We looked for the thickness of a film with (110) faces at which the minimum direct gap of MgO (rock salt) comes to 2.602 eV, give or take 0.008 eV. All runs were done with r2SCAN in the unnamed code. The available runs cover 6, 10.4, 14.9 and 19.3 Å, and nothing in between or beyond.

A first calculation at 19.3 Å comes out at 2.758 eV. An extreme setting was tried first. The value there is too high. Only one direction is left open. Setting 10.4 Å is run next. It yields 2.687 eV. Still short of the target, though moving the right way. Going on to 6 Å gives 2.604 eV. This lands within the tolerance around the target of 2.602 eV, so no further runs are needed.

The table below lists every run from the text above, from first to last.

| thickness (Å) | minimum direct gap (eV) |
|---|---|
| 19.3 | 2.758 |
| 10.4 | 2.687 |
| 6 | 2.604 |